This experiment searches 10 crystals of space group P-4m2 for a band gap of 1.8 eV, with a tolerance of 0.1 eV. The band gap of each candidate is obtained separately with RPBE+D3 in GPAW.

Below is the known mean atomic mass of every candidate.

```
candidate  mean atomic mass (u)
GaInP2                     61.6
Mg2SeS                     39.9
GaInSb2                   107.0
GaInAs2                    83.6
Al2SbAs                    62.7
Zn2SeS                     60.4
GaAlAs2                    61.6
Hg2SeS                    128.1
Cd2SeS                     84.0
MgHgI4                    122.1
```

Earlier work on crystals of space group P-4m2 shows that a higher mean atomic mass is mostly found together with a smaller band gap, and this is used to direct the search.

1. GaAlAs2 is calculated first, giving a band gap of 1.1 eV.
2. Since the value lies below the target, Mg2SeS is chosen for its lower mean atomic mass of 39.9 u. Its result is 3.1 eV.
3. On a linear estimate the target corresponds to a mean atomic mass of about 54.0 u. Among those left, Zn2SeS lies closest with 60.4 u. Its result is 1.8 eV.

This crystal meets the target of 1.8 eV, which concludes the search after three runs.